Among 8 crystals of two elements, one was sought whose band gap came to 5.626 eV, to within 0.200 eV. The candidates were calculated one by one with HSE06, using VASP. Relaxation of the crystal structures had been carried out earlier, with PBEsol.

The mean atomic mass of each candidate was already known and is listed in the following table.

```json
[
  {"candidate": "Cs2O", "structure": "R-3m", "mean atomic mass (u)": 94},
  {"candidate": "Ga2O3", "structure": "Cmc2_1", "mean atomic mass (u)": 37},
  {"candidate": "TiO2", "structure": "Pnma", "mean atomic mass (u)": 27},
  {"candidate": "PtSi4", "structure": "Ccce", "mean atomic mass (u)": 61},
  {"candidate": "SiGe9", "structure": "Imm2", "mean atomic mass (u)": 68},
  {"candidate": "NaCl", "structure": "rock salt", "mean atomic mass (u)": 29},
  {"candidate": "ZrO2", "structure": "Pca2_1", "mean atomic mass (u)": 41},
  {"candidate": "InTe", "structure": "Pnnm", "mean atomic mass (u)": 121}
]
```

For crystals of two elements, earlier work had found that the band gap tended to be smaller when the mean atomic mass was higher. This served as a guide in choosing candidates. The search began with Cs2O, which gave 1.930 eV. The result fell short of the target, and a candidate with a lower mean atomic mass was chosen, ZrO2 at 41 u. This gave 5.598 eV. It was thus the crystal that had been looked for, with a result matching the target of 5.626 eV.